We search 11 films that contain phosphorus for an electron affinity of 3.854 eV, within 0.050 eV, calculating one candidate at a time with HSE06 in VASP. The crystal structures were relaxed beforehand with LDA. The table below lists the band gap of each candidate from earlier calculations.

```
candidate         crystal structure                    film  band gap (eV)
In3As2P(010)                   Imm2                  19.0 Å           1.40
AlInAsP(11-20)                  R3m                  10.1 Å           1.45
Zn2Ge2As3P(110)                   –   8 Å, P at the surface           1.03
AlGaPN(11-20)                  P3m1                   8.6 Å           2.08
Al3GaAsP3(11-20)                R3m                   7.8 Å           1.97
AlP(110)                zinc blende                   3.8 Å           3.05
Ga4BiSbP2(11-20)                  –  8 Å, Bi at the surface           1.41
Al2PN(11-20)                   P3m1                   6.9 Å           2.48
Ga3SbP2(11-20)                 P3m1                   7.9 Å           1.47
In3SbAsP(100)                  Imm2                   6.5 Å           0.58
AlIn2As2P(010)                   Cm                   8.3 Å           1.94
```

Among films that contain phosphorus, a larger band gap has mostly gone with a smaller electron affinity in earlier results, and the search uses this as a guide.

The search begins with AlP(110). Its electron affinity is 3.508 eV. This lies below the target. With its smaller band gap of 2.48 eV, Al2PN(11-20) is calculated next and gives 3.264 eV. Contrary to the rule of thumb, Al2PN(11-20) lies further from the target. The band gap alone does not decide the result, and the search goes on. Being below the target, this calls for a smaller band gap. AlInAsP(11-20), at 1.45 eV, gives 4.123 eV. From a straight line through the two latest results, the target corresponds to a band gap of roughly 1.77 eV. Among the remaining crystals, AlIn2As2P(010) (1.94 eV) is closest. Its result is 3.676 eV. Being below the target, this calls for a smaller band gap. Ga3SbP2(11-20), at 1.47 eV, gives 3.859 eV. The crystal matches the target value 3.854 eV within the tolerance, which ends the search.